Which thickness of a film with (11-20) faces gives TiTaSi2 (P-6m2) a density of states near the Fermi level of 0.63 states/eV per atom, within 0.01 states/eV per atom? Runs with MS2 in GPAW are used to find it. Geometries were taken from a PBEsol relaxation done beforehand. Runs are available only at 4.4, 5.8, 7.3 and 8.7 Å.

The first setting is 4.4 Å. It gives 0.81 states/eV per atom. The starting setting was the most extreme one available. Its value exceeded the target. Settings on the far side do not exist, so the search moved the other way. With 7.3 Å, the value is 0.70 states/eV per atom. The direction was right, and the step was too small. At 8.7 Å, further on, the result is 0.62 states/eV per atom. This is within the tolerance of the target, so the search stops.